# Finding a crystal with a wanted net spin moment per atom among crystals that contain palladium

This search goes through 12 crystals that contain palladium to find one with a net spin moment per atom of 0.52 μB, within 0.05 μB. The net spin moment per atom is calculated with PBE in Quantum ESPRESSO, one candidate at a time. These calculations start from structures that had already been relaxed with PBEsol.

Earlier calculations give the density of states near the Fermi level of each candidate, listed in the table below.

| candidate | DOS within 0.2 eV of the Fermi level (states/eV per atom) |
|---|---|
| Mn3PdN (Pm-3m) | 0.74 |
| NiPd (Pmmn) | 1.54 |
| CoPd (R-3m) | 1.07 |
| CoPd (Cmmm) | 0.96 |
| MnFeNiPd (P4mm) | 0.67 |
| Fe2Ni2PdPt3 (Pmm2) | 0.85 |
| Fe3PdN (Pm-3m) | 0.81 |
| MnCoNi5Pd (Pmm2) | 1.26 |
| Mn3Pd (Cu3Au type) | 1.25 |
| Fe3Pd2Re3 (Amm2) | 0.90 |
| CoNiPd (P3m1) | 1.18 |
| Mn4AlPd2Bi (Cm) | 0.86 |

For crystals that contain palladium, earlier results show a common pattern: when the density of states near the Fermi level is higher, the net spin moment per atom is mostly smaller. Let's use that to pick candidates. First on the list is Mn4AlPd2Bi, which gives a net spin moment per atom of 1.73 μB. That is too high, so next is a crystal with a higher density of states near the Fermi level: MnCoNi5Pd, at 1.26 states/eV per atom. It gives 1.06 μB. The value lies above the target. A crystal with a higher density of states near the Fermi level is therefore next: NiPd, whose density of states near the Fermi level is 1.54 states/eV per atom. It gives 0.53 μB. Here we have found the crystal we wanted, after three runs.